# Search among crystals that contain magnesium for a given minimum optical phonon frequency

Which of 11 crystals that contain magnesium has a minimum optical phonon frequency of 34 cm⁻¹ within 4 cm⁻¹? Minimum optical phonon frequency is calculated one candidate at a time with PBEsol in VASP.

Known mean atomic mass of each candidate:

```
candidate	structure	mean atomic mass (u)
Mg3Sb2P4	P-43m	48.93
MgScSe2I	I-4m2	70.82
MgZn2S3	Imm2	41.87
MgCdSe2	R-3m	73.66
MgGa2O4	spinel	32.54
MgAg2	Cmcm	80.02
Mg2Zn2CdTe5	Imm2	92.98
MgZn3O4	P-4m2	35.56
LiMg2AlSe4	I-42m	49.80
SrMg2N2	P-3m1	32.85
Mg3Cd2O5	R-3m	37.77
```

For crystals that contain magnesium, earlier results link a higher mean atomic mass mostly to a lower minimum optical phonon frequency. The choice of candidates follows this.

For LiMg2AlSe4, the first candidate, minimum optical phonon frequency is 72 cm⁻¹.

The value is above the target, so the next candidate has a higher mean atomic mass. This is MgCdSe2 (73.66 u), which gives 69 cm⁻¹.

The result is too high, which points to a higher mean atomic mass. The next candidate is therefore Mg2Zn2CdTe5, with a mean atomic mass of 92.98 u, and it gives 32 cm⁻¹.

Close enough to 34 cm⁻¹, so this is the crystal sought.